At which pressure does the volume per atom of CdZnS2 (P-4m2) reach 21.961 Å³, within 0.060 Å³? PBE+D3 calculations in CP2K 2026.2 answer this. Calculations are available only at the following settings: 0, 1.5, 3 and 4.5 GPa.

A first run is made at 3 GPa. It gives 21.515 Å³. The result is too low, and because pressure lowers the volume per atom, the next setting is 0 GPa. It yields 22.400 Å³. Drawing a straight line through the last two results puts the target near 1.5 GPa. At 1.5 GPa, the nearest setting, the value is 21.933 Å³. The target of 21.961 Å³ is thus met within the tolerance, and the search stops here.